It was to be determined which of 11 crystals that contain titanium has an effective electron mass of 0.93 mₑ within 0.04 mₑ. Candidates were calculated one after the other using VASP at the PBEsol level.

From earlier calculations, the following values of band gap are available for the candidates.

| candidate | structure | band gap (eV) |
|---|---|---|
| SrTi2PbO6 | Fm-3m | 1.909 |
| ZrTiO4 | I-4m2 | 2.227 |
| Ba3HfTi2O9 | Cm | 2.150 |
| Ba3Ti2O7 | Fmm2 | 2.132 |
| Sr4ZrTi3O12 | Pmmm | 2.016 |
| MgTiGeO5 | Amm2 | 2.695 |
| Ti3SnO8 | R-3 | 1.660 |
| TiZnO3 | I4/mcm | 1.532 |
| Rb2NaTi2AgO6 | C2 | 2.334 |
| Ca3Ti2SnO9 | Cmmm | 2.475 |
| Li4Ti2SiSnO10 | P-4m2 | 3.259 |

In earlier results for crystals that contain titanium, candidates with a larger band gap mostly showed a larger effective electron mass as well. The search is directed accordingly.

The first candidate was Sr4ZrTi3O12, for which an effective electron mass of 0.60 mₑ was obtained.

A result below the target was obtained, so Rb2NaTi2AgO6 was selected, having a larger band gap of 2.334 eV. The calculation gave 0.91 mₑ.

This crystal is therefore the one that was sought, and the search is ended.